## Which of the crystals of space group Pm has the wanted shear modulus

Among 15 crystals of space group Pm, we look for one with a shear modulus of 20.8 GPa, within 3.0 GPa. The shear modulus is calculated for one candidate at a time with PET-OMat-S in UPET 0.3.1.

Earlier calculations already provide the volume per atom of each candidate, as listed below.

| candidate | volume per atom (Å³) |
|---|---|
| Ti4Al4NiCu3 | 14.55 |
| Ni2CuAg3Sn2 | 16.17 |
| Ti2PtIrSi4 | 14.66 |
| Ni5Pt3Si7Ge | 13.59 |
| Zn7HgTe7Se | 29.67 |
| Pd3PtSi3Ge | 15.56 |
| ScGa2InN4 | 13.45 |
| NiPdIr2Ge4 | 15.60 |
| GaIn2TlSb4 | 35.44 |
| Ta5Nb3C2N2 | 13.88 |
| Li6VPO8 | 10.42 |
| CoNi3B4 | 7.96 |
| Hf2GeN4 | 15.13 |
| Fe4CoPd | 12.36 |
| Si4GePbN8 | 12.06 |

Earlier results for crystals of space group Pm show that those with a larger volume per atom mostly have a lower shear modulus. This trend guides the choice among the candidates. For Si4GePbN8, tried first, the shear modulus is 74.4 GPa. This is too high, so the next candidate should have a larger volume per atom: Zn7HgTe7Se, with 29.67 Å³. It gives 20.2 GPa. This is close enough to the target of 20.8 GPa, so this crystal is the one the search was looking for, found after two runs.